Which of the 12 crystals of space group Cmmm that contain nickel has a shear modulus of 37.48 GPa, give or take 3.00 GPa? I checked one candidate at a time with MACE-MPA-0 calculations in MACE 0.3.16. Earlier calculations already give the volume per atom of every candidate, listed below.

| candidate | volume per atom (Å³) |
|---|---|
| Fe2CoNi9 | 11.101 |
| Al4Ni3Pt | 12.679 |
| ZrAlInNi2 | 16.229 |
| GdCoNi4 | 13.818 |
| MnNi2Pt | 12.984 |
| Al3Ni2Cu | 12.281 |
| Fe3CoNi2Sn6 | 17.593 |
| CeNi4Ge | 14.261 |
| Fe7NiPt8 | 14.012 |
| Co2Ni5Pt | 11.650 |
| In3Ni2Au | 19.397 |
| LaNi2Pd3 | 17.314 |

Among crystals of space group Cmmm that contain nickel, a larger volume per atom has mostly gone with a lower shear modulus in earlier results. That steered which candidate I picked next.

I started with Fe3CoNi2Sn6, which gave 56.31 GPa.

To bring the value down, I chose In3Ni2Au, with a larger volume per atom of 19.397 Å³, and it gave 38.05 GPa.

Since this is within the tolerance, this crystal is the answer, found after two runs.